## Thickness of a film with (10-10) faces and the minimum direct gap of GaAs (wurtzite)

The aim was to find the thickness of a film with (10-10) faces at which the minimum direct gap of GaAs (wurtzite) reached 1.51 eV, within 0.05 eV. Each run was an HSE06@PBE calculation in GPAW 26.7.0. Before these calculations, all structures were relaxed with PBEsol. The settings open to the runs were limited to 3.5, 6.9, 10.4 and 13.8 Å.

At 10.4 Å, the first result was 1.66 eV. The result lay above the target, and a second point was needed to find the direction. At 6.9 Å the value was 1.82 eV. Reversing direction, the next run was made at 13.8 Å, giving 1.51 eV. This met the target within the tolerance. In all, three runs were made.